Screening films that contain magnesium for a chosen ionisation energy

Among 14 films that contain magnesium, one with an ionisation energy of 4.4 eV is sought. The tolerance is 0.1 eV. Candidates are calculated one after another with PBE in VASP. A prior relaxation with PBEsol provided the structures for these calculations. Previous calculations provide the band gap of all candidates. The table below lists them.

| candidate | crystal structure | film | band gap (eV) |
|---|---|---|---|
| Mg2Cd3O5(001) | – | 12 Å, Mg at the surface | 0.60 |
| Mg3ZnO4(10-10) | – | 12 Å, Zn at the surface | 2.17 |
| Mg2ZnO3(001) | I4/mmm | 19.0 Å | 2.19 |
| MgO(10-10) | – | 12 Å, Mg at the surface | 3.14 |
| Mg5Zn2O7(110) | – | 10 Å, Zn at the surface | 1.25 |
| MgCd4Te2Se3(11-20) | R3m | 8.8 Å | 1.57 |
| LiMgN(001) | Pnma | 7.5 Å | 0.15 |
| Mg3H2I2Cl2(100) | – | 7 Å, I at the surface | 2.49 |
| MgZn2CdS4(11-20) | P3m1 | 9.8 Å | 2.37 |
| Mg2Si2SeO5(100) | – | 12 Å, Se at the surface | 0.79 |
| MgV2O6(110) | C2/m | 6.5 Å | 2.56 |
| Mg3H2Cl2F2(100) | – | 7 Å, F at the surface | 4.71 |
| CaMgTe2(110) | – | 9 Å, Mg at the surface | 0.93 |
| Mg3P2(11-20) | P-3m1 | 10.3 Å | 0.85 |

For films that contain magnesium, earlier results link band gap and ionisation energy. A higher value of one mostly comes with a higher value of the other. The choice of candidates follows this.

The search starts with Mg3ZnO4(10-10). The result is 5.7 eV.

This is above the target. The next crystal is Mg3P2(11-20), whose band gap of 0.85 eV is smaller. It gives 4.4 eV.

This value is close enough to the target. No further crystal is checked.